# Screening crystals of two elements for a target volume per atom

This search looks among 13 crystals of two elements for a volume per atom of 12.908 Å³ within 0.500 Å³. Candidates are taken one by one, and each is calculated with RPBE in VASP 6.6.1.

The following table lists the candidates together with their known mean atomic mass.

| candidate | structure | mean atomic mass (u) |
|---|---|---|
| ScSb | rock salt | 83.36 |
| TaW3 | Fm-3m | 183.12 |
| WO2 | P4_2/mnm | 71.95 |
| GaRu | CsCl type | 85.40 |
| NbW | Cmmm | 138.37 |
| BaAl4 | I4/mmm | 49.05 |
| TiO2 | rutile | 26.62 |
| GaAs | wurtzite | 72.32 |
| SiC3 | P-4m2 | 16.03 |
| NbP | I4_1md | 61.94 |
| ZnO | zinc blende | 40.69 |
| RhIr | Pmm2 | 147.56 |
| CeO2 | fluorite | 57.37 |

Earlier results for crystals of two elements show that those with a higher mean atomic mass mostly have a larger volume per atom, and we use this to guide the choice. GaAs is the first candidate. Its result is 24.448 Å³. The result lies above the target, so we pick SiC3, whose mean atomic mass of 16.03 u is lower. Its result is 8.195 Å³. We next take TiO2, whose mean atomic mass of 26.62 u is closest to the linear estimate of 32.35 u from the last two results. It gives 10.939 Å³. From a straight line through the two most recent results, the target corresponds to a mean atomic mass of about 34.22 u. The closest remaining crystal is ZnO (40.69 u), with a result of 12.841 Å³. This crystal therefore meets the target of 12.908 Å³, and the search is complete.